Controlling the density of BaZr3O6 (R32) with the pressure

The task is to find the pressure that gives BaZr3O6 (R32) a density of 6.58 g/cm³ within 0.03 g/cm³. Each run is a PBEsol calculation in VASP 6.6.1. Runs are restricted to the following settings: 0, 5, 10 and 15 GPa.

Starting at 0 GPa, the result is 6.18 g/cm³. So far the value is too low. The next setting follows from the fact that pressure raises the density, which points to 10 GPa. Its result is 6.57 g/cm³. The value is acceptably close to 6.58 g/cm³, so no further runs are needed.